**Pressure needed for a given band gap in MgS (rock salt)**

We search for the pressure that brings the band gap of MgS (rock salt) to 2.766 eV. The tolerance is 0.010 eV. All runs use PBEsol in SIESTA. Runs are possible only at 0, 2.5, 5 and 10 GPa.

We start at 10 GPa. The result is 2.852 eV. The first run at an extreme setting gave a value that was too high. This leaves settings on one side only. We therefore try 2.5 GPa. The result is 2.718 eV. A straight line through the two latest points suggests 5.2 GPa. Running at 5 GPa, as close as the settings allow, gives 2.768 eV. This falls within the tolerance of the target value, 2.766 eV. The search ends after three runs.

The table below lists all runs in the order they were made.

| pressure (GPa) | band gap (eV) |
|---|---|
| 10 | 2.852 |
| 2.5 | 2.718 |
| 5 | 2.768 |